At which strain along [110] under uniaxial stress does the volume per atom of BaNi2GeSn (I4mm) reach 22.013 Å³, to within 0.006 Å³? We answer this with PBE calculations in SIESTA. Keep in mind that runs can be done only at 0, +1, +2 and +3 %.

We start at 0 % and obtain 21.948 Å³.

Our value is too low. It is known that stretching a crystal usually gives it more volume. Following that, we try +2 % and obtain 22.011 Å³. This meets the target of 22.013 Å³ within the tolerance, so no further runs are needed. In total the search took two runs.